The question for Y (hcp) is this: at which biaxial strain in the (0001) plane does its c-axis phonon-limited resistivity at 300 K come to 30.7 μΩ cm, within 0.3 μΩ cm? Calculations with PBEsol in the unnamed code will tell us. The only settings at which we can run the calculation are 0, +0.5, +1 and +1.5 %.

The search opens with a run at 0 %, which gives 32.8 μΩ cm.

A value that is too high at an end of the range tells us which way to go, since settings exist on one side only. The next step is +0.5 %, and this run gives 30.7 μΩ cm. That falls within the tolerance, so no further runs are needed, and the search is complete after two runs.